Goal: find the pressure at which the lattice parameter c of PtSi4 (Ccce) equals 5.52 Å to within 0.01 Å. Method: r2SCAN calculations in VASP 6.6.1. The available settings are 0, 2.5, 5 and 7.5 GPa. Values between them cannot be run.

Starting at 0 GPa, the calculation gives 5.56 Å. The next run uses 2.5 GPa and gives 5.53 Å. This choice follows from two facts: the value so far is too high, and pressure usually shortens the lattice parameters. This is within the tolerance, so the search ends.